This part of the data set asks at which biaxial strain in the (0001) plane the density of TiSiC2 (P6_3mc) reaches 3.51 g/cm³, within 0.01 g/cm³. The answer comes from calculations with PET-OMAD-S in UPET. The settings covered by the runs are -1.5, 0, +1.5 and +3 %. No other settings can be checked with this data.

At 0 %, the first calculation gives 3.57 g/cm³. We know that stretching a crystal usually lowers its density. With the value so far too high, the next run is placed at +3 %. It gives 3.47 g/cm³.

From a straight line through the last two points, the target lies at about +1.8 %. The run at +1.5 %, which is closest to that, gives 3.51 g/cm³. That lies close enough to the target of 3.51 g/cm³, so no further runs are needed.

The table below lists all of the runs described above, in the order in which they were made.

```
strain (%)  density (g/cm³)
0                      3.57
3                      3.47
1.5                    3.51
```